## In search of the right biaxial strain in the (001) plane: the in-plane stress of Ti5Se4 (I4/m)

Calculations with r2SCAN, performed in VASP, are used to locate the biaxial strain in the (001) plane at which Ti5Se4 (I4/m) has an in-plane stress of 2.122 GPa, within 0.300 GPa. Calculations are available only at the following settings: -1.5, -0.75, +0.75 and +1.5 %.

The search begins at −1.5 %, where the result is −3.026 GPa. It is well established that more stretching needs more tensile stress. As the current result was too low, the setting +0.75 % was the sensible next choice, and it returned 1.383 GPa. That moved in the right direction, though not sufficiently. Continuing to +1.5 % yields 2.651 GPa. No setting met the target. The results at +0.75 % and +1.5 %, which are neighbouring settings, bracket 2.122 GPa, yet neither lies within the tolerance. The closer of the two is +1.5 %, at 2.651 GPa, and a straight-line interpolation between them reaches the target near +1.19 %.